### Screening crystals of space group I4/mmm by maximum zone-centre phonon frequency without LO shift

There are 10 crystals of space group I4/mmm to choose from, and the one wanted has a maximum zone-centre phonon frequency without LO shift of 241.2 cm⁻¹, to within 10.0 cm⁻¹. Its maximum zone-centre phonon frequency without LO shift is found by calculations with PET-OMat-S in UPET 0.3.1, done for one candidate after another.

Earlier calculations give the mean nearest-neighbour distance for every candidate, as shown in the following table.

| candidate | mean nearest-neighbour distance (Å) |
|---|---|
| CoPd2Si6 | 2.41 |
| ScAl8Co4 | 2.53 |
| Ag3Pd | 2.88 |
| InCu4Sn2Sb | 2.71 |
| ZrCu2Si2 | 2.44 |
| Cd3TeSe2 | 2.84 |
| CdCu2S2 | 2.52 |
| NbW4 | 2.76 |
| FeCo4Pt3 | 2.63 |
| GaNi4Sn2Sb | 2.52 |

Among crystals of space group I4/mmm, the maximum zone-centre phonon frequency without LO shift has mostly been found to decrease as the mean nearest-neighbour distance becomes larger in earlier results, so this helped decide which candidate to try next.

Starting with ScAl8Co4, the maximum zone-centre phonon frequency without LO shift comes out as 415.6 cm⁻¹.

The value is too high. The next choice is therefore NbW4, which has a larger mean nearest-neighbour distance of 2.76 Å, and its result is 244.8 cm⁻¹.

The result is within the tolerance, which means this crystal is the answer, found after two runs.